### Selecting from crystals that contain zinc by minimum direct gap

Target: a minimum direct gap of 1.60 eV, within 0.04 eV. Candidates: 13 crystals that contain zinc. Method: PBEsol in VASP 6.6.1, one candidate per run.

Known values of formation energy from earlier calculations:

```
candidate,formation energy (eV/atom)
Mg3ZnS4 (R-3m),-1.2454
KLaZnH6 (P3m1),-0.2986
Zn3PbS4 (P3m1),-0.6380
MgZn5S6 (R3),-0.9071
ZnCd2Te2S (I-4m2),-0.4417
HfZn2PbO6 (R3),-1.9174
MgZnO2 (P6_3mc),-2.0928
Mg4Zn4Se3S5 (R3m),-1.0161
Sr2ZnTeO6 (I4/m),-2.1211
Zn3Se2 (P4mm),-0.1341
Mg3ZnSi4P8 (P1),-0.3774
Mg5ZnO6 (P4/mmm),-2.5863
MgZn7Se2S6 (P3m1),-0.8394
```

Earlier results for crystals that contain zinc show that a higher formation energy mostly goes with a smaller minimum direct gap. This guides the choice. We start with Mg3ZnSi4P8. It gives 1.53 eV. Since the value is too low, we try ZnCd2Te2S. Its formation energy of -0.4417 eV/atom is lower. The result is 0.58 eV. The value for ZnCd2Te2S moved away from the target. Thus formation energy is not the only factor. We go on. Since the value is too low, we try HfZn2PbO6. Its formation energy of -1.9174 eV/atom is lower. The result is 1.51 eV. Linear estimate: a formation energy of about -2.0602 eV/atom. Nearest remaining candidate: MgZnO2, at -2.0928 eV/atom. Result: 1.62 eV. This crystal is the one sought, and the search stops.